Find the biaxial strain in the (010) plane at which TiWO4 (Cmmm) has an in-plane stress of -13.620 GPa, within 1.000 GPa. The runs use PBE in VASP 6.6.1. The search is restricted to -2, -1, +1 and +2 %, since no other settings can be run.

Run 1, at -1 %, gives -6.311 GPa. With the value too high and given that more stretching needs more tensile stress, the search moves to -2 %. Result: -13.387 GPa. Close enough to -13.620 GPa, within the tolerance. Done.